This search asks at which biaxial strain in the (001) plane the in-plane stress of Cu2AgSn (Pmn2_1) reaches -0.7 GPa, within 0.2 GPa. PBEsol calculations in VASP answer it. Runs exist only at the following settings: -1, -0.5, +0.5 and +1 %.

The search begins at +1 %, which gives 1.7 GPa. Because the value is too high and more stretching needs more tensile stress, the search chooses -0.5 % next. That run returns -0.8 GPa.

The result is close enough to the target, and no further run is needed. By interpolation, the value would be exactly -0.7 GPa at about -0.440 %.